### Search among crystals of three elements for a wanted effective hole mass

This search went through 13 crystals of three elements to find one with an effective hole mass of 0.52 mₑ, within 0.03 mₑ, with the effective hole mass obtained for each candidate in turn from WC calculations in FLEUR. The calculations started from crystal structures that had been relaxed with r2SCAN.

For each candidate, the minimum direct gap was available from previous calculations. These values are listed here.

| candidate | structure | minimum direct gap (eV) |
|---|---|---|
| Ba2AuP | Heusler | 0.8 |
| Li3BrO | Pm-3m | 4.3 |
| Sr2CaSe3 | P-3m1 | 2.7 |
| HfInAu | half-Heusler | 0.7 |
| K3SeF | Pm-3m | 2.3 |
| NaGaSe2 | R-3m | 0.9 |
| Ge6Te5Se | Cm | 0.7 |
| Sc5InN6 | C2/m | 0.5 |
| ScNiAs | half-Heusler | 1.2 |
| Zr2As2S | P-3m1 | 0.8 |
| NbFeBi | half-Heusler | 1.3 |
| NbFeP | half-Heusler | 1.3 |
| ZrSnO3 | P4mm | 2.1 |

Among crystals of three elements, earlier results indicated that the effective hole mass was mostly larger where the minimum direct gap was larger. The search was guided by this.

The first candidate was Ba2AuP, whose effective hole mass came out at 0.24 mₑ. The result was below the target, and we moved to a larger minimum direct gap with ZrSnO3 (2.1 eV), which gave 0.52 mₑ. With this result close enough to 0.52 mₑ, the search among the crystals was complete.